Target: a work function of 4.03 eV, within 0.05 eV, among 10 films with (100) faces. Each candidate is calculated separately with r2SCAN+SOC in the unnamed plane-wave code. For each candidate, the mean nearest-neighbour distance from earlier calculations is as follows.

| candidate | crystal structure | film | mean nearest-neighbour distance (Å) |
|---|---|---|---|
| Ir2SO3(100) | – | 9 Å, S at the surface | 2.00 |
| BaAg2Ge2(100) | I4/mmm | 9.1 Å | 2.73 |
| Zr2WSi2(100) | P4/mbm | 13.3 Å | 2.57 |
| TiMo8(100) | I4/mmm | 9.4 Å | 2.61 |
| ZnGaCuIr(100) | I-4m2 | 7.6 Å | 2.51 |
| RuSn2(100) | I4/mcm | 6.4 Å | 2.65 |
| VRh8(100) | I4/mmm | 8.0 Å | 2.57 |
| Cu2AgSn(100) | – | 7 Å, Cu at the surface | 2.64 |
| Ir2SeO3(100) | – | 9 Å, Se at the surface | 2.02 |
| CuAuSn(100) | I4/mmm | 4.1 Å | 2.59 |

For films with (100) faces, earlier results indicate that the work function is mostly smaller when the mean nearest-neighbour distance is larger. This is used to select candidates.

The search begins with Ir2SO3(100), for which the calculated work function is 5.56 eV.

The result is too high. RuSn2(100), with a larger mean nearest-neighbour distance of 2.65 Å, follows and gives 4.06 eV.

With a deviation from 4.03 eV inside the tolerance, this crystal is the one sought.